## Tuning the lattice parameter a of ScAl2BiO6 (I-42m) by pressure

Using GPAW 26.7.0 with PBEsol, we searched for the pressure that brought the lattice parameter a of ScAl2BiO6 (I-42m) to 5.195 Å, within a tolerance of 0.007 Å. Only the settings 0, 4, 8 and 16 GPa were available for the calculations.

A first calculation was performed at 4 GPa and yielded 5.158 Å. The next step followed from the fact that pressure usually shortens the lattice parameters. Given that the value so far was too low, 0 GPa was evaluated and produced 5.198 Å. The target of 5.195 Å was thus met within the tolerance, and no further runs were made.